Calculations with HSE06 in VASP 6.6.1, one candidate at a time, are used to find which of 11 crystals that contain zirconium has a band gap of 5.088 eV, within 0.090 eV. Before these calculations, the structures were relaxed with a different method, PBE. The following table gives the known mean atomic mass of each candidate.

| candidate | structure | mean atomic mass (u) |
|---|---|---|
| ZrSiO4 | I4_1/a | 31 |
| ZrHfSnO6 | P3m1 | 54 |
| Zr2HfTiSe8 | P-42m | 87 |
| Zr3HfO8 | P1 | 48 |
| ZrSnO4 | I4_1/amd | 46 |
| ZrHf2Pb3O9 | Pm | 81 |
| BaZr2TiPb2O9 | P3m1 | 62 |
| Ba4ZrHfTi2O12 | Amm2 | 55 |
| Zr2TiSiO8 | I-4m2 | 32 |
| Sc2ZrPbO6 | Pmn2_1 | 48 |
| ZrHf3O8 | I-42m | 63 |

For crystals that contain zirconium, earlier results suggest that the band gap tends to be smaller when the mean atomic mass is higher. We let this guide the search.

For the first candidate, ZrHfSnO6, we obtain a band gap of 3.770 eV. Since the value is too low, we look for a lower mean atomic mass. Zr2TiSiO8, at 32 u, gives 5.195 eV. Since the value is too high, we look for a higher mean atomic mass. ZrSnO4, at 46 u, gives 4.137 eV. Let us take stock. The rule behind the search, applied to the results we have, says the wanted crystal should have a mean atomic mass from 32 u to 46 u. Checking the untried candidates shows that none has a value there. The search therefore finishes without a match, and the closest result is still Zr2TiSiO8's, at 5.195 eV.